Which of 8 crystals that contain oxygen has a density of 5.7 g/cm³, within a tolerance of 0.1 g/cm³? To answer this, the density of individual candidates is calculated in turn with SevenNet-0 in SevenNet 0.13.0.

The mean atomic mass of each candidate is already known and is listed in the following table.

```
candidate         structure  mean atomic mass (u)
NaLiCl2O8              Amm2                 19.07
Sn6O                  P-31c                104.04
BaNbO3     cubic perovskite                 55.65
HfGeO4               P4/nbm                 52.52
NaPb2IO6              Fm-3m                 66.03
CuO                wurtzite                 39.77
ZrNbO4                 Pmmm                 41.35
SiGe2SnO8              Pmmm                 35.00
```

Earlier results for crystals that contain oxygen show that those with a higher mean atomic mass mostly also have a higher density. This tendency guides the choice of candidates here. Starting with BaNbO3, the calculated density is 6.4 g/cm³. The result is above the target, which points to a crystal with a lower mean atomic mass. For HfGeO4, with a mean atomic mass of 52.52 u, the value obtained is 8.4 g/cm³. Against the expected tendency, HfGeO4 takes the value further from the target. Evidently, the mean atomic mass does not determine the outcome on its own. To lower the result, a candidate with a lower mean atomic mass is selected, namely NaLiCl2O8 (19.07 u). It yields 2.3 g/cm³. The straight line defined by the last two results reaches the target at a mean atomic mass of approximately 37.71 u. The next calculation is therefore made for CuO, whose mean atomic mass of 39.77 u is closest, and gives 5.7 g/cm³. The deviation from the target lies within the tolerance. This crystal is accordingly the one sought, found after four runs.